Among 15 crystals of space group P3m1, the one with a minimum direct gap of 4.888 eV, within 0.100 eV, is sought. The minimum direct gap is calculated for one candidate at a time with r2SCAN0 in VASP. Prior to these calculations, all structures had been relaxed with PBE.

Known values of the mean atomic mass are collected for every candidate in the table below.

| candidate | mean atomic mass (u) |
|---|---|
| MgSiN2 | 20.10 |
| HgPbSe2 | 141.43 |
| HgCdSe2 | 117.74 |
| GaAlSb2 | 85.06 |
| MgZn2HgO4 | 52.46 |
| CdSiN2 | 42.13 |
| CsLiSO | 46.98 |
| GaInAs2 | 83.60 |
| RbLiSO | 35.12 |
| GaInP2 | 61.62 |
| AlGa3Sb4 | 90.40 |
| GaInN2 | 53.14 |
| Sc2GaN3 | 33.61 |
| GaAlN2 | 31.18 |
| Al2GaN3 | 27.62 |

Earlier results for crystals of space group P3m1 show that those with a higher mean atomic mass mostly have a smaller minimum direct gap. This was used to guide the choice of candidates.

The calculation for AlGa3Sb4, chosen as the first candidate, gives 1.498 eV.

This result is too low, so a crystal with a lower mean atomic mass is taken next: Al2GaN3, with a mean atomic mass of 27.62 u. It gives 5.341 eV.

Based on a straight line through the last two values, the target lies at a mean atomic mass of approximately 35.02 u. The closest candidate not yet calculated is RbLiSO, at 35.12 u, and its result is 2.932 eV.

A linear estimate from the two most recent results points to a mean atomic mass of about 29.03 u. The nearest remaining candidate is GaAlN2, with 31.18 u, for which 4.886 eV is obtained.

As this value lies within the tolerance of the target, the search among the crystals was concluded with this candidate.